Searching crystals that contain gallium for a target transverse speed of sound

Target: a transverse speed of sound of 2.39 km/s, within 0.06 km/s, from a pool of 11 crystals that contain gallium. Each run covers one candidate, using PET-OMAD-S in UPET.

For guidance, the known mean atomic mass of every candidate is listed here.

| candidate | structure | mean atomic mass (u) |
|---|---|---|
| GaInP2 | P3m1 | 61.6 |
| Sc3Al3Ga2N8 | Cmm2 | 29.2 |
| Ga6As | R-3m | 70.5 |
| Li2Ga5 | P4/mbm | 51.8 |
| Al2GaSb2P | Cm | 66.4 |
| AlGa3InP5 | R3m | 50.6 |
| Sc4Ga3PN8 | Pm | 33.3 |
| AlGa2In3As6 | P31m | 80.0 |
| GaCdPd10As2 | Pmmm | 99.7 |
| GaInAs2 | R3m | 83.6 |
| GaSn2N | P6_3/mmc | 80.3 |

For crystals that contain gallium, earlier results mostly pair a higher mean atomic mass with a lower transverse speed of sound. Candidates are picked with this in mind. Starting from AlGa3InP5, the calculated transverse speed of sound is 3.17 km/s. Above target, so we choose a higher mean atomic mass. AlGa2In3As6 (80.0 u) gives 2.37 km/s. Here the search ends, since this is the crystal that was looked for.